We are given 13 crystals with the wurtzite structure. We look for one whose minimum direct gap equals 3.89 eV to within 0.30 eV. Each candidate is calculated separately with PBE0@PBE in GPAW. The crystal structures were relaxed beforehand with PBEsol.

Each candidate's mean atomic mass is given below. These values are known before the search begins.

| candidate | mean atomic mass (u) |
|---|---|
| LiCl | 21 |
| AlP | 29 |
| LiI | 67 |
| ZnS | 49 |
| SiC | 20 |
| BeO | 13 |
| AlN | 20 |
| SiSn | 73 |
| BeS | 21 |
| BP | 21 |
| LiF | 13 |
| MgS | 28 |
| MgTe | 76 |

Earlier results for crystals with the wurtzite structure show a trend. Those with a higher mean atomic mass mostly have a smaller minimum direct gap. We use this to guide the choice.

We start with BP. The calculation gives 4.27 eV. That value is too high. A higher mean atomic mass should help, so we try MgS (28 u). The result is 5.19 eV. For MgS, the value went the wrong way. So the mean atomic mass does not fully determine the outcome. The search goes on. We are above the target. We therefore move to a higher mean atomic mass. The candidate AlP has 29 u and gives 3.88 eV. This lies within the tolerance. The search therefore stops at this crystal.